Which of the crystals that contain scandium has the wanted density

Target: a density of 6.03 g/cm³, within 0.20 g/cm³. Candidates: 14 crystals that contain scandium. Each is calculated in turn with CHGNet 0.3.0, using the chgnet package. Each candidate's mean atomic mass, known in advance, is given below.

```
candidate              mean atomic mass (u)
ScNiBi (half-Heusler)                 104.2
Ba2ScNbO6 (Fm-3m)                      50.9
ScNiSb (half-Heusler)                  75.1
ScCoSi (Pnma)                          44.0
La2ScAlO6 (R-3)                        44.6
ScZn4InO7 (P6_3/mmc)                   41.0
Sc2TiBiO6 (R3)                         44.3
ScAl2 (cubic Laves)                    33.0
La2LuScO6 (Pm)                         59.4
Sc2Cu2SeS3 (C2)                        49.0
YScSi2O7 (C2)                          27.5
Mg3Sc (Cu3Au type)                     29.5
ScNi5 (P6/mmm)                         56.4
K3ScV2O8 (P-3m1)                       28.0
```

The choice uses a trend from earlier results for crystals that contain scandium: where the mean atomic mass is higher, the density is mostly higher.

The first candidate is La2LuScO6. Its density comes out as 6.66 g/cm³.

To lower the result, the next crystal has a lower mean atomic mass: Ba2ScNbO6, 50.9 u, giving 5.83 g/cm³.

This matches the target of 6.03 g/cm³, so this crystal is the one sought. The search ends after two runs.